## Selecting one of the point defects in crystals that contain aluminium by its substitution energy

This section searches 8 point defects in crystals that contain aluminium for a substitution energy of 0.6 eV, with a tolerance of 0.1 eV. The substitution energy is calculated for each candidate in turn, with MACE-MPA-0 in MACE 0.3.16. The following values of change in volume per atom come from earlier calculations on the candidates.

| candidate | crystal structure | defect | change in volume (%) |
|---|---|---|---|
| AlIn5As4P2 | Pmm2 | Zn-doped, cell of 24 atoms | -1.5 |
| Zn3AlInO6 | R3m | Tl-doped, cell of 44 atoms | 2.2 |
| Al3CoNi2 | P-3m1 | Zn-doped, cell of 36 atoms | 1.2 |
| AlIn3P4 | P-42m | Cd-doped, −2.4% biaxial strain in the (001) plane, cell of 32 atoms | 1.1 |
| Al2In3N5 | R3m | Pb-doped, cell of 40 atoms | 0.9 |
| YScAlInN4 | Cm | C-doped, cell of 32 atoms | 2.0 |
| Al6Co | R-3m | Ga-doped, cell of 28 atoms | 0.3 |
| YSc3AlN5 | Cm | Si-doped, cell of 30 atoms | 9.5 |

For point defects in crystals that contain aluminium, earlier results suggest that the substitution energy is mostly higher where the change in volume per atom is larger. The choice of candidates follows this trend.

Starting with Tl-doped Zn3AlInO6, the substitution energy comes out at 2.5 eV. To bring the value down, a crystal with a smaller change in volume per atom is chosen: Ga-doped Al6Co, at 0.3 %. It gives 0.2 eV. By a linear estimate from the last two results, the target lies near a change in volume per atom of 0.6 %. The closest remaining candidate is Pb-doped Al2In3N5 (0.9 %), which gives 1.5 eV. The search ended without a match. Judging by the results so far and the rule that guided the search, the wanted crystal should have a change in volume per atom between 0.3 % and 0.9 %, but none of the untried candidates falls in that range. The closest result was that of Ga-doped Al6Co, at 0.2 eV.